To find the crystal among 8 crystals that contain nickel whose lattice thermal conductivity at 300 K is 6.5 W/(m K), within 0.4 W/(m K), the candidates were calculated one by one with UPET at the PET-OMat-S level. For each candidate, the mean atomic mass is already known, as shown in the table below.

```
candidate,mean atomic mass (u)
HfNiSi,88.42
ScNiSb,75.14
YNiBi,118.86
TiNiGe,59.73
HfNiSn,118.63
ScNiBi,104.21
TiNiSn,75.09
LuNiSb,118.47
```

For crystals that contain nickel, earlier results indicate that a higher mean atomic mass usually goes together with a lower lattice thermal conductivity at 300 K. This helped in deciding which candidate to try. The search begins with TiNiSn, for which the calculation gives 14.3 W/(m K). As this is too high, a crystal with a higher mean atomic mass was needed, so ScNiBi (mean atomic mass of 104.21 u) came next and gave 9.6 W/(m K). The value is above the target, so the search moves to a candidate with a higher mean atomic mass. This is LuNiSb, whose mean atomic mass is 118.47 u, and it gives 10.7 W/(m K). Contrary to the rule of thumb, the result for LuNiSb went away from the target, showing that the mean atomic mass is not all that counts, and so the search carries on. Because the last result is too high, YNiBi was taken next, as its mean atomic mass of 118.86 u is higher, and the calculation gives 6.8 W/(m K). That is within the tolerance, which identifies this crystal as the one being searched for.